### Matching a target longitudinal speed of sound within a set of crystals that contain zinc

Calculations with MACE-MPA-0 in MACE, performed for one candidate at a time, were used to find which of 17 crystals that contain zinc has a longitudinal speed of sound of 8.896 km/s, within 0.200 km/s. Earlier calculations provide the mean nearest-neighbour distance for every candidate, as given below.

| candidate | structure | mean nearest-neighbour distance (Å) |
|---|---|---|
| Mg6ZnGeSe8 | C2/m | 2.74 |
| ZnCd2HgSe4 | Pm | 2.60 |
| Zn3TeO2 | Cmc2_1 | 2.13 |
| ZnBe3O4 | I-42m | 1.71 |
| ZnCr4FeS8 | F-43m | 2.35 |
| Mg2ZnCuO4 | Amm2 | 1.96 |
| MgZn2CuO4 | Pm | 1.98 |
| LiZnAs | half-Heusler | 2.59 |
| Mg4Zn3O7 | R-3m | 2.13 |
| Zn2Hg2SeS3 | R3m | 2.43 |
| MgZnCd2Hg2Te6 | C2 | 2.80 |
| ZnCoTe2 | P-4m2 | 2.56 |
| MgZnSe2 | P3m1 | 2.53 |
| ZnAg2SnS4 | I-42m | 2.44 |
| HfZnO3 | R-3c | 1.98 |
| ZnCuO2 | P4/mmm | 2.13 |
| Li4Zn4AsP3 | P-43m | 2.51 |

Guided by earlier results for crystals that contain zinc, candidates were chosen on the basis that a larger mean nearest-neighbour distance mostly goes with a lower longitudinal speed of sound among them.

With ZnCuO2 as the first candidate, the longitudinal speed of sound is 5.857 km/s. The result falls short of the target. Moving to a smaller mean nearest-neighbour distance, we calculated ZnBe3O4 (1.71 Å) and obtained 8.918 km/s. The search among crystals stopped here, with the sought crystal identified after two runs.